# Finding the pressure that gives a target mean nearest-neighbour distance for V3GeN (Cmcm)

Target: mean nearest-neighbour distance of V3GeN (Cmcm) equal to 2.093 Å within 0.001 Å, varying pressure. Method r2SCAN, code unnamed. Only 0, 2.5, 5, 7.5 and 10 GPa can be run, and nothing in between.

First run, at 7.5 GPa: 2.081 Å.

The last value is too low, and pressure usually brings the atoms closer together. The next setting is therefore 5 GPa, with a result of 2.087 Å.

A straight line through the last two runs hits the target at about 2.5 GPa. The nearest available setting is 2.5 GPa, which gives 2.093 Å.

This meets the target within the tolerance. Total: three runs.